For Sr2TiSnO6 (P4/mmm), which pressure gives a volume per atom of 12.32 Å³, to within 0.05 Å³? Calculations with rigid-ion Morse, run in LAMMPS 22 Jul 2025, will tell us. The set of available settings is limited to 0, 2, 4 and 8 GPa.

A first run at 4 GPa yields 12.46 Å³. At this stage the value is too high. We know that pressure lowers the volume per atom, so we move to 8 GPa and obtain 12.20 Å³. Neither 4 GPa nor 8 GPa gives a result within the tolerance, even though the target of 12.32 Å³ lies between them and they are adjacent settings. The closest result is that of 8 GPa, namely 12.20 Å³, and a linear estimate places the target at about 6.2 GPa.